## Finding the biaxial strain in the (001) plane that gives PbO (P4/nmm) a chosen volume per atom

In this part I wanted to find out at which biaxial strain in the (001) plane the volume per atom of PbO (P4/nmm) reaches 20.09 Å³, within 0.01 Å³. To answer this I ran calculations with PBE+D3(BJ) in Quantum ESPRESSO. The settings available to me were -1.5, -1, -0.5 and 0 %, and no others.

For a starting point I chose 0 %. This gave 20.25 Å³. Because stretching a crystal usually gives it more volume, and my value was too high, I tried −1 % next and obtained 20.09 Å³. Because this result is within the tolerance of the target, I did not need any further runs.